**Crystals of three elements screened by formation energy**

Which of 11 crystals of three elements has a formation energy of -0.7385 eV/atom, within 0.0900 eV/atom? The formation energy is calculated with BLYP in SIESTA, one candidate at a time.

Known values of the mean nearest-neighbour distance, from earlier calculations, are listed for each candidate below.

| candidate | mean nearest-neighbour distance (Å) |
|---|---|
| HfWO4 (P4/mmm) | 2.184 |
| MgZn2O3 (P6_3mc) | 2.019 |
| CoAgO2 (P4/mmm) | 2.234 |
| PbTiO3 (Amm2) | 2.000 |
| TiMo3N4 (P2/m) | 2.187 |
| ZrHfO4 (P-4m2) | 2.082 |
| HfMo3N4 (P2/m) | 2.231 |
| ZrMn4Al8 (I4/mmm) | 2.588 |
| Sc2C3N6 (C2/m) | 1.424 |
| CaZn5O6 (Cm) | 2.036 |
| ZrMo3N4 (P2/m) | 2.226 |

In crystals of three elements, as earlier results show, the formation energy mostly rises with the mean nearest-neighbour distance: a larger mean nearest-neighbour distance goes with a higher formation energy. This guides the search.

CaZn5O6 is calculated first. The result is -1.8431 eV/atom. The result is below the target. A crystal with a larger mean nearest-neighbour distance is next, CoAgO2 at 2.234 Å, and it gives -0.3496 eV/atom. By a linear estimate from the last two results, the target lies near a mean nearest-neighbour distance of 2.182 Å. The closest candidate left is HfWO4 (2.184 Å). It gives -2.5673 eV/atom. The value lies below the target, so the next candidate needs a larger mean nearest-neighbour distance. ZrMo3N4, with 2.226 Å, gives -0.7905 eV/atom. The result meets the target value -0.7385 eV/atom. This crystal is the one sought, found after four runs.